Problem: which of 13 films with (001) faces has an electron affinity of 3.604 eV within 0.100 eV? The electron affinity is calculated one candidate at a time with PBE in Quantum ESPRESSO. The mean nearest-neighbour distance of each candidate is known from earlier calculations and is listed below.

```
candidate,crystal structure,film,mean nearest-neighbour distance (Å)
SnF2(001),P4_12_12,6.4 Å,2.180
Hf2S3O(001),P2_1,19.7 Å,2.264
CsAgCl2(001),Cmcm,11.6 Å,2.811
GeSnO4(001),P2_1/c,10.3 Å,1.884
Ga2O3(001),C2/m,22.9 Å,1.879
CaWO4(001),I4_1/a,8.6 Å,1.904
SrCuO2(001),Cmcm,4.0 Å,1.995
ZrO2(001),I4_1/amd,16.2 Å,2.083
LaAsO3(001),P2_1/m,6.1 Å,1.943
LuTaO4(001),P2/c,10.5 Å,1.941
Sr2ZrHfO6(001),P2_1/c,11.7 Å,2.121
HfO2(001),I4_1/amd,7.9 Å,2.068
TiO2(001),P4_2/mnm,4.4 Å,1.880
```

For films with (001) faces, earlier results indicate that the electron affinity is mostly smaller where the mean nearest-neighbour distance is larger. The search uses this as a guide.

1. The first candidate is ZrO2(001), with an electron affinity of 2.835 eV.
2. Since the value lies below the target, LuTaO4(001) is chosen for its smaller mean nearest-neighbour distance of 1.941 Å. It yields 2.960 eV.
3. The result falls short of the target. The next candidate has a smaller mean nearest-neighbour distance: Ga2O3(001) (1.879 Å), giving 5.821 eV.
4. Too high. Next: CaWO4(001), with a larger mean nearest-neighbour distance (1.904 Å). Result: 3.639 eV.

With this result the crystal matches the target of 3.604 eV within the tolerance, and the search stops.